# Determination of the share of Ca replaced by Zn that sets the lattice parameter a of CaF2 (fluorite)

At which share of Ca replaced by Zn does the lattice parameter a of CaF2 (fluorite) come to 5.4272 Å, to within 0.0200 Å? Calculations with PBEsol in GPAW 26.7.0 are used to find out. Only the settings 0, 25, 50, 75 and 100 % can be run.

The first run, at 100 %, gives 4.9888 Å.

Because the first run was made at an end setting and gave a value below the target, the search can continue on one side only. The next run uses 50 % and gives 5.2095 Å.

The linear estimate is 1 %. The next run is therefore at 0 %, and it gives 5.4252 Å.

The result is within the tolerance, so no further runs are needed. Total: three runs.